### Finding a set effective electron mass among crystals that contain iodine

The question is which of 10 crystals that contain iodine reaches an effective electron mass of 0.07 mₑ, within 0.01 mₑ. Each candidate is calculated in turn, with WC in SIESTA.

Earlier calculations give the band gap of each candidate. The table lists them.

```
candidate,structure,band gap (eV)
Cs2IBr,Heusler,4.2
K5AuI2O2,Pbam,2.1
CuAg3I4,P-43m,1.3
Zn2AsI,R3m,0.3
CuAuI2,P3m1,0.5
BaIF,P4/nmm,4.1
Na3I2Br,P-3m1,3.5
K3I2Br,P-3m1,4.0
InTl2I3,Cmmm,0.9
KNaHI,P4mm,3.6
```

For crystals that contain iodine, earlier results link band gap and effective electron mass. A larger band gap mostly comes with a larger effective electron mass. The choice below follows this.

Run 1 is for Na3I2Br. It gives 0.29 mₑ.

Too high. So the next candidate has a smaller band gap. This is CuAg3I4, at 1.3 eV. Result: 0.16 mₑ.

The result is too high. Next is a crystal with a smaller band gap: CuAuI2, with 0.5 eV. It gives 0.09 mₑ.

A straight line through the last two results puts the target at a band gap of about 0.3 eV. Of the candidates left, Zn2AsI comes nearest with 0.3 eV, and it gives 0.07 mₑ.

The result is within the tolerance. This crystal is the answer. The search took four runs.